# Tuning the mean nearest-neighbour distance of HfSnPb2O6 (Pmm2) by biaxial strain in the (010) plane

The mean nearest-neighbour distance of HfSnPb2O6 (Pmm2) should come to 2.0966 Å, within 0.0009 Å. The biaxial strain in the (010) plane that achieves this is sought with r2SCAN in VASP. The available settings are -2, -1, 0, +1 and +2 %, and nothing in between can be run.

A first calculation at -1 % returns 2.1026 Å. So far the result is too high, and stretching a crystal usually moves its atoms apart. That points to -2 %, which gives 2.0971 Å. This lies within the tolerance. Done in two runs.